I search for the share of Sb replaced by P at which the lattice parameter c of ZnSnSb2 (I-42d) comes to 11.2972 Å, accepting a deviation of 0.0700 Å. Each run is a MACE-MPA-0+D3(BJ) calculation in MACE. I can only carry out calculations at 0, 25, 50, 87.5 and 100 % and at no other setting.

My first calculation is at 87.5 %, and the result is 11.4704 Å. Since the result is too high and a single run shows no direction, I add a run at 50 %. It yields 11.8620 Å. The last step went the wrong way, so I try 100 % on the other side. It gives 11.2890 Å. This is within the tolerance, so the search ends here after three runs.